At which biaxial strain in the (010) plane does Si3GeO8 (Immm) attain a mean nearest-neighbour distance of 1.810 Å, within 0.002 Å? PBEsol calculations in VASP 6.6.1 address this. Within this study, simulations are restricted to -1.5, 0, +1.5 and +3 %.

We start at 0 % and obtain 1.781 Å. At this stage the result is too low. It is known that stretching a crystal usually moves its atoms apart. The search therefore moves to +3 %, which yields 1.809 Å. Agreement with the target of 1.810 Å is within the tolerance, which concludes the search after two runs.